Which of the crystals of two elements has the wanted minimum direct gap

We search 10 crystals of two elements for one whose minimum direct gap equals 3.62 eV within 0.10 eV. Each candidate in turn gets a calculation with r2SCAN+D3(BJ) in GPAW. A relaxation with PBEsol precedes these calculations and supplies the structures.

We start from the mean atomic mass of each candidate, which the table gives:

| candidate | structure | mean atomic mass (u) |
|---|---|---|
| InP | wurtzite | 73 |
| BaSe2 | I4/mmm | 98 |
| AlSb | zinc blende | 74 |
| NaN3 | R-3m | 16 |
| CdSb2 | Pna2_1 | 119 |
| Si2Sn | P3m1 | 58 |
| AlP | zinc blende | 29 |
| ZnS | wurtzite | 49 |
| InAs | wurtzite | 95 |
| AlAs | zinc blende | 51 |

Among crystals of two elements, a higher mean atomic mass mostly goes with a smaller minimum direct gap, as earlier results show. The search uses this to choose its candidates.

For InP, the first candidate, the calculated minimum direct gap is 1.17 eV. Too low, so we pick a crystal with a lower mean atomic mass, namely AlP at 29 u. It yields 3.94 eV. The result lies above the target. We therefore turn to AlAs, whose mean atomic mass of 51 u is higher, and obtain 2.63 eV. A lower mean atomic mass should raise the value, so we try ZnS (49 u) and find 2.86 eV. The search ends here without a match. The results so far, together with the rule that guides the search, place the wanted crystal at a mean atomic mass between 29 u and 49 u, but none of the untried candidates falls in that range. The closest result is that of AlP, at 3.94 eV.